The question addressed was at what strain along [001] under uniaxial stress the band gap of Cd2HgTe2S (Imm2) would be 0.42 eV, with a tolerance of 0.01 eV. It was answered by a series of r2SCAN calculations in VASP 6.6.1. Runs were possible only at the following settings: -1.6, -0.8, 0, +0.8 and +1.6 %.

At 0 %, the initial calculation yielded 0.47 eV.

The result exceeded the target. With only one run, the direction of change was not yet known, so a further run was made at +1.6 %, which gave 0.42 eV.

This value satisfied the tolerance set for the target, and the search finished after two runs in total.